**Solution sheet: lattice parameter a of crystals with the rock-salt structure that contain selenium**

We look for a crystal with a lattice parameter a of 5.61 Å, allowing 0.03 Å. There are 10 candidates, all crystals with the rock-salt structure that contain selenium. The calculations use SCAN in VASP, one candidate at a time. The candidates and their known mean atomic mass are listed here.

```
candidate  mean atomic mass (u)
LaSe                        109
InSe                         97
SnSe                         99
ZnSe                         72
PbSe                        143
GeSe                         76
SrSe                         83
YSe                          84
CdSe                         96
MgSe                         52
```

The rule for crystals with the rock-salt structure that contain selenium is simple. A higher mean atomic mass mostly comes with a larger lattice parameter a. So mean atomic mass guides the search.

1. The calculation for LaSe comes first. It gives a lattice parameter a of 6.10 Å.
2. Above the target. The next candidate, ZnSe, has a lower mean atomic mass of 72 u. It gives 5.31 Å.
3. From the last two results, a straight line points to a mean atomic mass near 86 u. YSe is nearest among the rest, at 84 u. It gives 5.75 Å.
4. The last two results give a straight line. The target lies at a mean atomic mass of about 80 u. Of the candidates left, SrSe is closest (83 u). It gives 6.27 Å.
5. The rule of thumb did not hold for SrSe. Its result moved away from the target. The mean atomic mass is not all that counts. The search goes on. A lower mean atomic mass should lower the result. Candidate GeSe (76 u) gives 5.62 Å.

This crystal fits. The search stops here.